The aim here is to find the share of As replaced by P at which Al2SbAs (R3m) has a volume per atom of 25.5 Å³, within 0.1 Å³. The volume per atom was calculated with PBEsol in GPAW. The setting can take only the values 0, 33.3, 66.7 and 100 %, and no other values were available for the calculations.

We started at 66.7 %, which gives 25.0 Å³.

The result is too low, but with only one point the direction of change is unknown. A second run at 100 % gives 24.6 Å³.

A straight line through the last two runs reaches the target at about 25 %. The nearest available setting is 33.3 %, which gives 25.5 Å³.

That result lies within the tolerance, so the search stops after three runs.